## Finding a crystal with a wanted band gap among crystals of three elements

Using rSCAN in GPAW 26.7.0, I calculated the band gap for one candidate at a time, to find which of 10 crystals of three elements reaches 0.6 eV within 0.1 eV. The calculations used crystal structures that had previously been relaxed with r2SCAN+D3(BJ).

The known values of mean atomic mass for the candidates are these:

\begin{tabular}{lrr}
\hline
candidate & structure & mean atomic mass (u) \\
\hline
ScB5N6 & P-62m & 15 \\
In2TeSe & R3m & 109 \\
AlInTe2 & P-6m2 & 99 \\
ScAlSe3 & P3m1 & 62 \\
GaIn3Se4 & Pm & 91 \\
Al2TeSe & R3m & 65 \\
TaNbS4 & P-6m2 & 67 \\
MoTeS & R3m & 85 \\
Ga2SeS & P-3m1 & 63 \\
BiClO & P4/nmm & 87 \\
\hline
\end{tabular}

In earlier results for crystals of three elements, the mean atomic masses and band gaps mostly move in opposite directions, a higher mean atomic mass going with a smaller band gap. I used this when choosing among the candidates.

Starting with GaIn3Se4, I obtained a band gap of 0.8 eV. The result being too high, the next candidate was AlInTe2, which has a higher mean atomic mass (99 u). It gave 1.0 eV. This went against the rule of thumb: with AlInTe2, the value moved further from the target. Evidently the mean atomic mass is not the only factor, and I continued. To bring the value down, the next crystal needed a higher mean atomic mass. I took In2TeSe, with 109 u, and the result was 0.5 eV. This is the crystal I was looking for, so the search ends here.